The task is to set the strain along [010] under uniaxial stress so that the effective electron mass of RuSbS (P2_1/c) is 1.546 mₑ, give or take 0.002 mₑ. We use GLLB-SC calculations in GPAW. The relaxation of the structures was done beforehand, with PBEsol. Only the following settings are possible for the runs: -0.75, 0, +0.75 and +1.5 %.

We start at +0.75 %. The result is 1.553 mₑ.
The result is too high. One run is not enough to show the direction. So we also run at +1.5 %, which gives 1.547 mₑ.
This meets the target. The setting is +1.5 %, and the value is 1.547 mₑ. The search took two runs.